Locating the share of Se replaced by S at which PbSe2 (I4/mcm) reached the desired lattice parameter a

The search concerned PbSe2 (I4/mcm): at which share of Se replaced by S would its lattice parameter a be 6.1613 Å, within 0.0200 Å? It was carried out with r2SCAN in VASP. No settings other than 0, 25, 50, 75 and 100 % could be used for the runs.

Starting at 25 %, the calculation gave 6.4006 Å. As the result lay above the target and the direction was not yet known, a second run was made at 0 %. This gave 6.4787 Å. The change had moved the value away from the target. The search therefore turned to the other side, at 75 %, which gave 6.2379 Å. A linear estimate from the last two runs placed the target near 99 %. The run was made at the nearest available setting, 100 %, and gave 6.1517 Å. This lay within the tolerance of the target, and the search ended there after four runs.